## Determination of the strain along [001] under uniaxial stress at which ZnSe (zinc blende) attains a target volume per atom

It was to be determined at which strain along [001] under uniaxial stress the volume per atom of ZnSe (zinc blende) comes to 22.38 Å³ within 0.02 Å³. Calculations were performed with the unnamed plane-wave code at the r2SCAN+D3(BJ)-ATM level. Only the settings -3, -1.5, 0, +1.5 and +3 % can be used for the runs.

Initially, 0 % was used, and 22.46 Å³ was obtained. So far the result is too high. It is known that stretching a crystal usually gives it more volume. Accordingly, -1.5 % is chosen as the next setting, and 22.38 Å³ is obtained. This lies within the tolerance, and the search is ended.